The task: find one of 9 crystals of space group Cmcm whose mean nearest-neighbour distance is 1.893 Å, within 0.050 Å. We calculate candidates one by one with PBEsol in VASP. Each candidate comes with a known mean atomic mass, listed below.

```json
[
  {"candidate": "SrO2", "mean atomic mass (u)": 40},
  {"candidate": "GdCN2F", "mean atomic mass (u)": 43},
  {"candidate": "CsLuCdS3", "mean atomic mass (u)": 86},
  {"candidate": "AlMoB", "mean atomic mass (u)": 45},
  {"candidate": "RbPbI3", "mean atomic mass (u)": 135},
  {"candidate": "LaGe", "mean atomic mass (u)": 106},
  {"candidate": "Na2CrO4", "mean atomic mass (u)": 23},
  {"candidate": "CaVO3", "mean atomic mass (u)": 28},
  {"candidate": "Mg3CdF8", "mean atomic mass (u)": 28}
]
```

We draw on earlier results for crystals of space group Cmcm. In these, a higher mean atomic mass mostly means a larger mean nearest-neighbour distance. That steers the choice.

CsLuCdS3 goes first. It gives 2.681 Å. Too high. CaVO3 has a lower mean atomic mass, 28 u. Its result is 1.885 Å. So this crystal is the one we want. The search ends.